## Which of the crystals of space group Pmmm has the wanted maximum atomic spin moment

Which of 12 crystals of space group Pmmm has a maximum atomic spin moment of 2.513 μB, within 0.090 μB? The maximum atomic spin moment is calculated for one candidate at a time. The calculations use WC in FLEUR MaX-R8.1. The crystal structures were relaxed beforehand with PBEsol. We start from known values. Earlier calculations give the density of states near the Fermi level of all candidates, listed here.

```
candidate  DOS within 0.2 eV of the Fermi level (states/eV per atom)
AlCoNiPt                                                       1.028
MnGaNiRh                                                       0.408
Fe2CoPt                                                        1.129
AlRhRu                                                         1.273
FeNiPdPt                                                       0.861
Co2PdPt                                                        1.144
AlCoNiIr                                                       1.235
Mn2Ni5Pt                                                       1.108
Co3Cu2Ru                                                       1.093
AlCoRh                                                         0.824
FeNi5                                                          1.130
MnAlNiIr                                                       0.428
```

Earlier results for crystals of space group Pmmm show a trend. Those with a higher density of states near the Fermi level mostly have a smaller maximum atomic spin moment. This guides the choice.

The first calculation is for MnGaNiRh. It gives a maximum atomic spin moment of 3.466 μB. This lies above the target. A higher density of states near the Fermi level should help. AlCoRh is taken next, with a density of states near the Fermi level of 0.824 states/eV per atom. The result is 1.834 μB. The value is too low. The next crystal, MnAlNiIr, has a lower density of states near the Fermi level: 0.428 states/eV per atom. It gives 3.374 μB. The search ends here without a match. The results so far and the guiding rule place the wanted density of states near the Fermi level between 0.428 states/eV per atom and 0.824 states/eV per atom. No untried candidate falls in that range. The closest result came from AlCoRh, with 1.834 μB.